The question here is what pressure brings the density of Te6H2C7 (P-1) to 4.9 g/cm³, within 0.1 g/cm³. Runs with r2SCAN+D3(BJ) in the unnamed plane-wave code are used to find it. Within this data set, results can only be looked up at 0, 1.5, 3 and 4.5 GPa.

The first setting tried is 0 GPa, and the result is 4.5 g/cm³.
We know that pressure raises the density. With the value so far too low, the next run is placed at 1.5 GPa. It gives 4.9 g/cm³.
The result is within the tolerance, so the search stops here.